We ask which of 8 crystals of space group Pnma has a maximum zone-centre phonon frequency without LO shift of 437.6 cm⁻¹, within 40.0 cm⁻¹. We compute the maximum zone-centre phonon frequency without LO shift for one candidate at a time with r2SCAN in the unnamed plane-wave code.

Earlier calculations give the volume per atom of each candidate, as listed below.

```
candidate	volume per atom (Å³)
NaMgF3	11.1
CsSnBr3	37.4
MgH2	8.2
BaCl2	29.6
CuBiS2	22.0
Li3PO4	9.8
CuAsS2	19.5
CuSbS2	21.0
```

In earlier results for crystals of space group Pnma, a larger volume per atom usually accompanies a lower maximum zone-centre phonon frequency without LO shift. Candidates are chosen with this in mind. Our first candidate, CuAsS2, yields 383.8 cm⁻¹. This falls short of the target. The next candidate has a smaller volume per atom. We choose Li3PO4, with 9.8 Å³, which yields 1149.8 cm⁻¹. The value lies above the target, so we move to a larger volume per atom. NaMgF3 has 11.1 Å³ and gives 500.2 cm⁻¹. A total of three runs did not yield the wanted crystal. The search rule, together with these results, points to a volume per atom between 11.1 Å³ and 19.5 Å³. None of the untried candidates has a volume per atom within these bounds. The result closest to the target was that of CuAsS2, at 383.8 cm⁻¹.